**Finding a crystal with the right density among crystals that contain yttrium**

Among 9 crystals that contain yttrium, we are looking for one with a density of 6.26 g/cm³, within 0.06 g/cm³. We compute the density for one crystal after another, using PBE in CP2K. Here is the mean atomic mass of each candidate, known before the search starts.

| candidate | structure | mean atomic mass (u) |
|---|---|---|
| YScTaNbO8 | P2 | 44.6 |
| Y2ScBiO6 | R3 | 52.8 |
| YNbO4 | P-4m2 | 41.0 |
| YSc2AlN4 | P2/m | 32.7 |
| YScInN3 | Imm2 | 48.5 |
| YNb | CsCl type | 90.9 |
| YTaO4 | I-4m2 | 55.6 |
| YTaO4 | P-4m2 | 55.6 |
| YGaInP3 | C2/m | 61.1 |

Earlier results give a useful rule for crystals that contain yttrium: where the mean atomic mass is higher, the density is mostly higher as well. We let this guide the choice.

First up is Y2ScBiO6, with a density of 5.99 g/cm³.

With the value below the target, YTaO4 (I-4m2) is tried next for its higher mean atomic mass of 55.6 u. The result is 6.23 g/cm³.

This is the crystal we were looking for, so the search ends here.